For Y2Sc3In3N8 (Pmm2), I want to know at which share of In replaced by Al the band gap equals 1.01 eV to within 0.04 eV. I run the unnamed code with r2SCAN at a series of settings to find out. Runs are possible only at 0, 33.3, 66.7 and 100 %, so the answer has to come from these settings.

I started at 100 %, which gives 0.88 eV.

First run: extreme setting, value too low. Remaining settings lie on one side. Run at 66.7 % gives 1.09 eV.

The results for 66.7 % and 100 %, two neighbouring settings, bracket the target of 1.01 eV, but both are outside the tolerance, so the search ends without a match. My closest result is 1.09 eV, for 66.7 %. A straight line between the two results meets the target at about 79 %.